Search among crystals that contain caesium for a prescribed minimum direct gap

The minimum direct gap of 13 crystals that contain caesium is computed candidate by candidate at the HSE06@PBE level in GPAW until a value of 5.81 eV within 0.30 eV is obtained. Structural relaxation was performed separately, using r2SCAN, before the properties were computed. Known values of the mean atomic mass are given for all candidates in the following table.

```
candidate                   mean atomic mass (u)
CsClO3 (R3m)                                43.3
CsKSnH6O6 (R3)                              26.2
Cs2GeH6 (Fm-3m)                             38.3
CsGeI2Br (Pmmm)                            107.8
Cs2ZrF6 (Fm-3m)                             52.3
CsPbI2Br (Pmmm)                            134.8
Cs2NaYF6 (Fm-3m)                            49.2
Cs3AgS (P6_3/mmc)                          107.7
Cs4CaPb3Br12 (Im-3m)                       107.6
CsYBr2Cl2 (R3m)                             75.4
Cs2ZnBr4 (Pnma)                             93.0
CsCdCl3 (cubic perovskite)                  70.3
Cs2ZrI6 (Fm-3m)                            124.3
```

The choice of candidates is guided by earlier results for crystals that contain caesium, in which those with a higher mean atomic mass mostly show a smaller minimum direct gap.

The search begins with Cs2ZrF6, for which a minimum direct gap of 9.62 eV is calculated.

Since this result is too high, a crystal with a higher mean atomic mass is selected next: Cs4CaPb3Br12, with 107.6 u, which gives 3.03 eV.

A straight line through the last two results places the target at a mean atomic mass of about 84.3 u. Of the remaining candidates, Cs2ZnBr4 (93.0 u) lies closest and gives 5.06 eV.

The target is estimated at a mean atomic mass of about 87.6 u by a straight line through the last two points, and CsYBr2Cl2, with 75.4 u, is the closest remaining choice. It gives 5.63 eV.

This crystal is therefore the one sought, and the search was ended after four runs.